## A target volume per atom among crystals of space group R3m

Using SevenNet-0 in SevenNet, the volume per atom is calculated candidate by candidate until one of the 15 crystals of space group R3m comes within 1.000 Å³ of 11.648 Å³.

The following table lists the known mean atomic mass of each candidate.

| candidate | mean atomic mass (u) |
|---|---|
| Ge9Pb | 86 |
| Al2SbP | 52 |
| Cd5Te4Se | 115 |
| ZrHf2CN | 95 |
| MgPbSeS | 86 |
| AlGa2InSb4 | 96 |
| AlGaO3 | 29 |
| Cd4Te3Se | 114 |
| HfZnO2F2 | 52 |
| SiGe3 | 61 |
| Ga2In3As3N2 | 74 |
| TiNb3CN3 | 48 |
| Cd3PbTe4 | 132 |
| HfTaC | 124 |
| Al3GaCd4As4S4 | 64 |

Guided by earlier results for crystals of space group R3m, the search assumes that a higher mean atomic mass mostly means a larger volume per atom.

A first calculation for Ga2In3As3N2 yields a volume per atom of 21.755 Å³.

Too high. The search turns to TiNb3CN3, whose mean atomic mass of 48 u is lower, and finds 10.868 Å³.

Here the search is complete. This is the crystal that matches 11.648 Å³.